The biaxial strain in the (0001) plane at which the density of Sb2Te2S (P3m1) attains 6.20 g/cm³, within 0.01 g/cm³, was located by means of PBE+D3(BJ) calculations in VASP 6.6.1. Runs are available at -3.6, -2.4, -1.2 and 0 % and at no other settings.

We began at -2.4 %, which yielded 6.34 g/cm³. The current result was too high, and given that stretching a crystal usually lowers its density, the appropriate next setting was 0 %. This run returned 6.19 g/cm³. With this value inside the tolerance, the search was concluded. An interpolation between the runs indicates that 6.20 g/cm³ itself would be obtained at roughly -0.16 %.